Calculations with SevenNet-l3i5 in SevenNet 0.13.0 are used to find out at which pressure the volume per atom of HfO2 (P2_1/c) equals 11.47 Å³, to within 0.04 Å³. Runs are available only at the following settings: 0, 3, 6 and 12 GPa.

At 0 GPa, the first calculation gives 11.69 Å³. Because pressure lowers the volume per atom, and the value so far is too high, the workflow moves to 6 GPa. This run gives 11.30 Å³.

A linear estimate from the last two results places the target near 3.4 GPa. The next run is therefore at 3 GPa, the closest setting available, and it gives 11.50 Å³. This value matches 11.47 Å³ within the tolerance, which ends the search.